This search looks for an effective electron mass of 0.12 mₑ, within 0.01 mₑ, among 11 crystals that contain zinc. Each candidate is calculated in turn, using LDA in FLEUR MaX-R8.1. Structure relaxation was done with PBEsol prior to the calculations listed here. The following table gives the known band gap of the candidates. All values are from earlier calculations.

```
candidate,structure,band gap (eV)
LiZnAlF6,P312,5.6
ZnS,wurtzite,2.0
MgZnCd2Te4,P3m1,0.8
ZnAlInO4,R3m,1.9
ZnGa4CdO8,F-43m,2.0
Mg4ZnO5,I4/m,3.3
MgZnSe2,P3m1,1.5
MgZnO2,R-3m,2.6
MgZn2CdS4,P3m1,1.5
MgZn2CdSe2S2,P3m1,1.2
Na2MgZnAs2,P-4m2,0.4
```

Earlier results for crystals that contain zinc show that those with a larger band gap mostly have a larger effective electron mass. This guides the choice.

The first candidate is Na2MgZnAs2. Its effective electron mass comes out as 0.06 mₑ. Too low. We pick a candidate with a larger band gap, MgZnCd2Te4 (0.8 eV). The result is 0.08 mₑ. Below the target, so we move to a larger band gap. MgZn2CdSe2S2 has 1.2 eV and gives 0.12 mₑ. This is the crystal the search looked for.